The question was at which biaxial strain in the (001) plane the minimum direct gap of LaAlO3 (cubic perovskite) reaches 3.26 eV, within 0.02 eV. I answered it with PBEsol calculations in VASP 6.6.1. Only 0, +0.8, +1.6 and +2.4 % are available as settings for these runs.

The run at 0 % came first, with 3.52 eV. After the first result came back too high at an end of the range, the search could only go one way. +1.6 % was next in line and returned 3.30 eV. The step was in the right direction but too short, so the next run was at +2.4 %, giving 3.19 eV. Neither of the adjacent settings +1.6 % and +2.4 % gets within the tolerance, although 3.26 eV lies between what they give. The best of them is +1.6 %, with 3.30 eV. By linear interpolation the target would be reached at about +1.89 %, which is not one of the available settings.

All of the runs above are collected here in the order I ran them.

```
strain (%)  minimum direct gap (eV)
0                              3.52
1.6                            3.30
2.4                            3.19
```